This search looks for a crystal with a minimum direct gap of 0.71 eV, within 0.07 eV, among 11 films that contain tellurium. Each candidate is calculated separately with PBE as implemented in the unnamed code. Earlier calculations give the following values of mean nearest-neighbour distance for the candidates.

| candidate | crystal structure | film | mean nearest-neighbour distance (Å) |
|---|---|---|---|
| CdPbTeS(11-20) | R3m | 8.5 Å | 2.6066 |
| SnPb3Te3Se(110) | P4/mmm | 16.1 Å | 3.0877 |
| Ge2SnTe2S(010) | Cm | 4.2 Å | 2.6600 |
| Pb6Te2SeS3(110) | P2/m | 3.8 Å | 2.7667 |
| ZnCdTeSe(11-20) | R3m | 6.6 Å | 2.5364 |
| Mg6Te2SeS3(10-10) | P31m | 12.8 Å | 2.5001 |
| Ga2TeS2(100) | I4_1md | 7.2 Å | 2.4147 |
| GeSnTeSe(11-20) | R3m | 19.1 Å | 2.7597 |
| Sb2As2Te3S3(010) | C2/m | 4.0 Å | 2.4690 |
| Cd2TeSe(11-20) | P3m1 | 4.5 Å | 2.6500 |
| Hg3TeS2(11-20) | P3m1 | 6.6 Å | 2.5857 |

The selection relies on a trend seen in earlier results for films that contain tellurium: a larger mean nearest-neighbour distance mostly accompanies a smaller minimum direct gap.

The first calculation, for Mg6Te2SeS3(10-10), gives 2.55 eV. The result is too high. The next candidate therefore has a larger mean nearest-neighbour distance: Pb6Te2SeS3(110), at 2.7667 Å, which gives 0.40 eV. Joining the two latest results by a straight line gives a mean nearest-neighbour distance of roughly 2.7283 Å for the target. Among those left, GeSnTeSe(11-20), with 2.7597 Å, lies nearest. Its result is 0.52 eV. Since the value falls short of the target, the search moves to a smaller mean nearest-neighbour distance and takes Ge2SnTe2S(010) (2.6600 Å). Its result is 1.14 eV. The search concludes with no crystal identified. By the guiding rule and the values obtained in four runs, the mean nearest-neighbour distance of the wanted crystal should lie between 2.6600 Å and 2.7597 Å. Among the candidates not yet tried, none has a mean nearest-neighbour distance in that range. Of the results, GeSnTeSe(11-20) came closest, at 0.52 eV.